Which of 12 crystals of the Cu3Au type that contain gold has a maximum zone-centre phonon frequency without LO shift of 200.6 cm⁻¹, within 4.0 cm⁻¹? Each candidate is calculated in turn. The calculations use MACE-MPA-0 in MACE. Earlier calculations supply the mean nearest-neighbour distance. The table gives it for every candidate.

```json
[
  {"candidate": "Ti3Au", "mean nearest-neighbour distance (Å)": 2.88},
  {"candidate": "AuPt3", "mean nearest-neighbour distance (Å)": 2.84},
  {"candidate": "AuRh3", "mean nearest-neighbour distance (Å)": 2.77},
  {"candidate": "Cu3Au", "mean nearest-neighbour distance (Å)": 2.68},
  {"candidate": "AuSn3", "mean nearest-neighbour distance (Å)": 3.28},
  {"candidate": "AuPd3", "mean nearest-neighbour distance (Å)": 2.83},
  {"candidate": "Au3Pd", "mean nearest-neighbour distance (Å)": 2.91},
  {"candidate": "Ni3Au", "mean nearest-neighbour distance (Å)": 2.62},
  {"candidate": "InAu3", "mean nearest-neighbour distance (Å)": 2.99},
  {"candidate": "Fe3Au", "mean nearest-neighbour distance (Å)": 2.67},
  {"candidate": "Zn3Au", "mean nearest-neighbour distance (Å)": 2.79},
  {"candidate": "Co3Au", "mean nearest-neighbour distance (Å)": 2.62}
]
```

Among crystals of the Cu3Au type that contain gold, a larger mean nearest-neighbour distance mostly goes with a lower maximum zone-centre phonon frequency without LO shift. Earlier results show this. The choice of candidate follows from it.

The search starts with AuPd3. The result is 182.7 cm⁻¹. That is too low. The next candidate has a smaller mean nearest-neighbour distance. It is AuRh3, with a mean nearest-neighbour distance of 2.77 Å. It gives 184.6 cm⁻¹. Too low. The next pick is Cu3Au, whose mean nearest-neighbour distance is smaller, at 2.68 Å. The result is 202.2 cm⁻¹. It matches the target of 200.6 cm⁻¹. The search stops after three runs.